## Finding the strain along [1-100] under uniaxial stress that gives BiSbTe3 (R3m) the volume per atom I want

To find the strain along [1-100] under uniaxial stress at which BiSbTe3 (R3m) has a volume per atom of 32.77 Å³ (within 0.01 Å³), I ran a series of PBE+D3(BJ) calculations with VASP. We can run the calculation at 0, +0.75, +1.5 and +2.25 % and at no other setting.

The search begins at +1.5 %, which gives 32.68 Å³. At this point the result is too low. We know that stretching a crystal usually gives it more volume, so the search moves to +2.25 %, and that run gives 32.76 Å³. That falls within the tolerance, so no further runs are needed.